# Matching a target ionisation energy within a set of films that contain arsenic

Among 10 films that contain arsenic, one with an ionisation energy of 5.029 eV ± 0.050 eV is sought. Each candidate is calculated in turn, using PBEsol+D3(BJ) in GPAW. Structures: relaxed with PBEsol prior to these calculations.

Band gap from earlier calculations, by candidate:

| candidate | crystal structure | film | band gap (eV) |
|---|---|---|---|
| Al3InAs4(010) | Cm | 10.2 Å | 0.761 |
| Cd2As2SeO6(110) | – | 11 Å, Se at the surface | 1.594 |
| Ga3Sb2As(10-10) | – | 11 Å, As at the surface | 0.645 |
| Ga2AsN(11-20) | P3m1 | 3.6 Å | 2.045 |
| Al2In2BAs5(010) | Cm | 7.9 Å | 0.841 |
| In20As3P15N2(11-20) | – | 10 Å, N at the surface | 0.823 |
| Cd2As2SO6(110) | – | 11 Å, S at the surface | 1.823 |
| AlGaSbAs(11-20) | R3m | 8.4 Å | 0.794 |
| Ga3As2N(11-20) | P3m1 | 3.7 Å | 2.101 |
| InAs(110) | zinc blende | 4.3 Å | 1.573 |

Among films that contain arsenic, a larger band gap mostly goes with a higher ionisation energy, according to earlier results. The search uses this.

Ga3As2N(11-20) is calculated first: 5.568 eV. Above target. Cd2As2SeO6(110), whose band gap is smaller at 1.594 eV, gives 6.224 eV. Against the rule of thumb, Cd2As2SeO6(110) lies further from the target. So band gap does not decide alone. The search goes on. A candidate with a smaller band gap should bring the value down. The next one is Ga3Sb2As(10-10), whose band gap is 0.645 eV, and it gives 4.753 eV. By a linear estimate from the last two results, the target lies at about 0.823 eV in band gap. Next is In20As3P15N2(11-20) (0.823 eV): 5.050 eV. This crystal satisfies the search for 5.029 eV. Total: four runs.